### Finding the pressure that gives a target lattice parameter c for Si3Ge (Pmm2)

Target: lattice parameter c of Si3Ge (Pmm2) equal to 5.4180 Å within 0.0040 Å, varying pressure. Method PET-OMAD-S, code UPET. Only 0, 1, 2, 3 and 4 GPa can be run, and nothing in between.

Starting at 0 GPa gives 5.4804 Å. Current result: too high. Pressure usually shortens the lattice parameters, so the correction points one way, and 2 GPa is the next run. It gives 5.4379 Å. The last two runs, joined by a straight line, reach the target at roughly 2.9 GPa. At 3 GPa, the nearest possible setting, the result is 5.4184 Å. The target was 5.4180 Å, and this result is within the tolerance, which ends the search.